We want to find the share of Zn replaced by Ag at which Nb4Zn3Al6Si3 (Pmm2) has a lattice parameter c of 8.7418 Å, allowing 0.0100 Å either way. Each run is a calculation with PBEsol in GPAW 26.7.0. Runs are available at 0, 33.3, 66.7 and 100 % and at no other settings.

To begin, we try 66.7 %. The result is 8.9673 Å. The value is above the target, but a single run does not show the direction. A second run at 0 % gives 8.6874 Å.

The target lies between the results at 0 % and 66.7 %, so we try 33.3 %, which lies between them. It gives 8.7386 Å. That result is close enough to 8.7418 Å, and we can stop. For the exact value of 8.7418 Å, interpolation between the runs suggests about 33.8 %.